**Selection by density from crystals that contain nitrogen**

Target: density of 4.5 g/cm³ (tolerance 0.5 g/cm³). Candidates: 17 crystals that contain nitrogen. Method: PBEsol, VASP, one candidate per run.

The following table lists the known mean atomic mass of each candidate.

\begin{tabular}{lrr}
\hline
candidate & structure & mean atomic mass (u) \\
\hline
CaTiN2 & P-6m2 & 28.99 \\
Hf2NbVN4 & Pmm2 & 69.61 \\
ZnGeN2 & Pmn2\_1 & 41.51 \\
Nb3RuN4 & P3m1 & 54.48 \\
Sc2AlInN4 & P2/m & 35.97 \\
Pd2NCl & P-4m2 & 65.57 \\
Y2Sc4Al3InN10 & C2/m & 34.67 \\
Li4Ge3SnN4O4 & P1 & 30.27 \\
YSc2In3N6 & Cm & 50.61 \\
HfSi2N4 & P2\_1/m & 41.53 \\
Nb4CN3 & P-6m2 & 53.21 \\
ScV2BrN2 & P-6m2 & 42.46 \\
Re2N & P6\_3/mmc & 128.81 \\
ZrHf2NbN4 & Cmmm & 74.64 \\
B13N2 & R-3m & 11.24 \\
HfRuWN3 & I4mm & 84.24 \\
TaW2N3 & P-6m2 & 98.44 \\
\hline
\end{tabular}

Earlier results for crystals that contain nitrogen show that those with a higher mean atomic mass mostly have a higher density. This guides the choice of candidates.

For ScV2BrN2, the first candidate, the calculation gives 5.6 g/cm³. The result exceeds the target. The next choice, Y2Sc4Al3InN10, has a lower mean atomic mass of 34.67 u and gives 5.2 g/cm³. A straight line through the last two results puts the target at a mean atomic mass of about 21.04 u. Of the candidates left, CaTiN2 comes nearest, at 28.99 u, and it gives 3.6 g/cm³. The result falls short of the target. The next choice, Li4Ge3SnN4O4, has a higher mean atomic mass of 30.27 u and gives 4.4 g/cm³. This crystal is the one that was looked for.